# Adjusting the biaxial strain in its plane to obtain the required mean nearest-neighbour distance in BiSbS3 (single layer)

For BiSbS3 (single layer), the biaxial strain in its plane is sought at which the mean nearest-neighbour distance equals 2.7402 Å within 0.0010 Å. The search uses PBE as implemented in GPAW 26.7.0. Calculations can be run only at the following settings: -1.6, -0.8, 0, +0.8 and +1.6 %.

A first calculation at 0 % returns 2.7542 Å. The value so far is too high. Since stretching a crystal usually moves its atoms apart, the next setting lies on the side this indicates, and -1.6 % gives 2.7404 Å. That lies within tolerance of the target of 2.7402 Å, and the search stops after two runs.